# Picking one of the crystals of space group Cm by its shear modulus

Among 13 crystals of space group Cm, we want one whose shear modulus is 25 GPa, within 1 GPa. The shear modulus comes from PBE calculations in VASP 6.6.1, one crystal at a time. Here is the mean nearest-neighbour distance for each candidate, taken from earlier calculations.

| candidate | mean nearest-neighbour distance (Å) |
|---|---|
| SnPb2SeS2 | 2.8781 |
| Si10GeSn | 2.3798 |
| Y2SiGeO7 | 1.7952 |
| AlGa2InSb4 | 2.7088 |
| Al2Ga2SbAs2P | 2.4625 |
| ZnCdHgTe3 | 2.7435 |
| Al3SbAsP | 2.4618 |
| Al3Ga2Sb3As2 | 2.5643 |
| ZrSnPb2O6 | 2.1282 |
| Sc2AlInN4 | 2.1731 |
| SiGe | 2.3982 |
| In3SbAsP | 2.6549 |
| Ga3SbAsP | 2.4612 |

We use a trend from earlier results. In crystals of space group Cm, a larger mean nearest-neighbour distance usually comes with a lower shear modulus.

For SnPb2SeS2, the first candidate, the shear modulus is 22 GPa. This is too low. So we pick a crystal with a smaller mean nearest-neighbour distance: ZnCdHgTe3, with 2.7435 Å. It gives 16 GPa. The result for ZnCdHgTe3 moved away from the target. This goes against the rule of thumb. So the mean nearest-neighbour distance is not all that counts. We continue the search. To raise the result, a candidate with a smaller mean nearest-neighbour distance is selected: In3SbAsP (2.6549 Å), giving 25 GPa. This is the crystal we were looking for.